### Tuning the mean nearest-neighbour distance of Si3GeO8 (P-4m2) by pressure

Runs with rigid-ion Morse in LAMMPS 22 Jul 2025 are used to find the pressure at which Si3GeO8 (P-4m2) reaches a mean nearest-neighbour distance of 1.6036 Å. A deviation of up to 0.0020 Å is accepted. The settings available for runs are 0, 3, 6 and 9 GPa, and no others.

The search begins with a run at 0 GPa, which gives 1.6152 Å.

The value so far is too high. We know that pressure usually brings the atoms closer together. This points to 3 GPa as the next setting. It gives 1.6033 Å.

The run at 3 GPa gives 1.6033 Å, which meets the target of 1.6036 Å. The search took two runs.